One at a time, 9 crystals of space group Pnma are calculated with LDA in VASP 6.6.1 until one reaches a density of states near the Fermi level of 0.231 states/eV per atom, within 0.010 states/eV per atom. The geometries used here were relaxed with PBE in an earlier step. For guidance, the mean atomic mass of each candidate is given here.

\begin{tabular}{lr}
\hline
candidate & mean atomic mass (u) \\
\hline
FeB & 33.3 \\
PdGe & 89.5 \\
VAs & 62.9 \\
TiSi & 38.0 \\
NiSi & 43.4 \\
PtSi & 111.6 \\
PtGe & 133.9 \\
NiGe & 65.7 \\
ZrSi & 59.7 \\
\hline
\end{tabular}

Earlier results for crystals of space group Pnma show that a higher mean atomic mass mostly goes with a lower density of states near the Fermi level. This guides the choice. First calculated is PdGe: 0.259 states/eV per atom. The value exceeds the target, which points to a higher mean atomic mass. PtSi, with 111.6 u, gives 0.238 states/eV per atom. With this result, the crystal sought is found after two runs.